We searched 13 crystals that contain aluminium for a maximum zone-centre phonon frequency without LO shift of 372.80 cm⁻¹ within 5.00 cm⁻¹, running PBEsol in the unnamed plane-wave code on one candidate at a time.

Each candidate's mean nearest-neighbour distance, taken from earlier calculations, is given in the table.

```
candidate,structure,mean nearest-neighbour distance (Å)
TaAlCN,P3m1,1.99
AlP,wurtzite,2.37
TaAl3Ag2,P4mm,2.81
Al3Pd2,P-3m1,2.53
Al5AgWMo,P4/mmm,2.72
Al5Ga2Sb2As5,R3m,2.49
TaAlCoCu,P4mm,2.50
TiAl,P4/mmm,2.80
TiTaAl6,P4/mmm,2.70
AlMo3,Cu3Au type,2.78
Al7Si,P4/mmm,2.80
AlPd7,I4/mmm,2.70
Al2PtRh,C2/m,2.58
```

For crystals that contain aluminium, a larger mean nearest-neighbour distance had mostly come with a lower maximum zone-centre phonon frequency without LO shift in earlier results, so the search followed that trend. First, TiAl was calculated and gave 310.36 cm⁻¹. Too low: the next choice was TiTaAl6, whose mean nearest-neighbour distance was smaller at 2.70 Å. The result was 356.45 cm⁻¹. Since the result was too low, we chose Al2PtRh, with a smaller mean nearest-neighbour distance of 2.58 Å. It gave 337.10 cm⁻¹. The result for Al2PtRh moved away from the target, against the rule of thumb, so the mean nearest-neighbour distance was not all that counted. The search went on. To bring the value up, we picked TaAlCoCu, with a smaller mean nearest-neighbour distance of 2.50 Å, and obtained 326.41 cm⁻¹. TaAlCoCu did not follow the rule of thumb, and its result moved away from the target. The mean nearest-neighbour distance was clearly not all that mattered, and we kept going. Since the result was too low, we chose AlP, with a smaller mean nearest-neighbour distance of 2.37 Å. It gave 433.05 cm⁻¹. A linear estimate from the last two results gave a mean nearest-neighbour distance of about 2.44 Å. The closest remaining candidate was Al5Ga2Sb2As5 (2.49 Å), which gave 369.46 cm⁻¹. With this result the crystal was identified, and the search was complete.